This section determines the biaxial strain in the (001) plane required for TiVO4 (I4_1md) to reach a volume per atom of 10.098 Å³ within 0.020 Å³. All runs were performed in VASP 6.6.1 at the PBEsol level. No settings other than 0, +0.75, +1.5 and +2.25 % are accessible in the calculations.

At 0 %, the first calculation yielded 10.038 Å³.

Because stretching a crystal usually gives it more volume, a result that is too low indicates on which side the next setting lies. +1.5 % was therefore run, giving 10.230 Å³.

Joining the last two results by a straight line puts the target at roughly +0.47 %. At +0.75 %, the nearest available setting, the result was 10.133 Å³.

Between 0 % and +0.75 %, two adjacent settings, the target of 10.098 Å³ is crossed, but neither result is close enough to it. The nearest value is 10.133 Å³, for +0.75 %. By linear interpolation, the target would be reached at about +0.47 %.